Finding the pressure that gives NaLiTa2Ge2O10 (C2) the wanted volume per atom

At which pressure does the volume per atom of NaLiTa2Ge2O10 (C2) come to 11.43 Å³, within 0.05 Å³? We answer this with calculations using PET-OMAD-S in UPET 0.3.1. Only the settings 0, 2, 4 and 8 GPa were available for the calculations.

Our first run is at 0 GPa, and it comes out at 12.46 Å³. The value so far is too high. Since pressure lowers the volume per atom, the next setting should lie on the side that corrects this, so we try 2 GPa, which gives 12.14 Å³.

A straight line through the last two runs reaches the target at about 6.4 GPa. The nearest available setting is 8 GPa, which gives 11.42 Å³. With this result inside the tolerance, we can stop the search.